The task is to pick, from 10 crystals that contain antimony, a crystal whose effective electron mass is 0.14 mₑ, within 0.02 mₑ. The effective electron mass is computed with PBEsol in the unnamed plane-wave code, one candidate after another.

The band gap values below come from earlier calculations, one for each candidate.

```
candidate   structure  band gap (eV)
Li2BiSbO6          R3           1.79
PbSb2O6         P-31m           1.96
Sn2Sb2O7        Fd-3m           1.99
LiSbSe2          R-3m           0.52
Sb2O5          P2_1/c           0.44
SrBiSbO6         P312           1.76
AlGa3SbAs3       Pmm2           0.33
Ba2SbPO6        Fm-3m           1.88
Cd2Si2Sb3P         C2           0.41
MgSiSbAs          P-4           0.77
```

Earlier results for crystals that contain antimony suggest that a larger band gap usually goes with a larger effective electron mass, and we use that to guide the choice. I started with Sb2O5, whose effective electron mass comes out as 0.20 mₑ. Since the result is too high, I moved to a crystal with a smaller band gap, namely AlGa3SbAs3 (0.33 eV), which gives 0.04 mₑ. From a straight line through the two most recent results, the target should sit at a band gap of about 0.40 eV. The best match left is Cd2Si2Sb3P at 0.41 eV, giving 0.06 mₑ. To sum up the three runs: the results and the search rule point to a band gap somewhere between 0.41 eV and 0.44 eV for the crystal we want. Looking through the candidates not yet tried, none has a band gap in that interval. The best result so far remains 0.20 mₑ, for Sb2O5.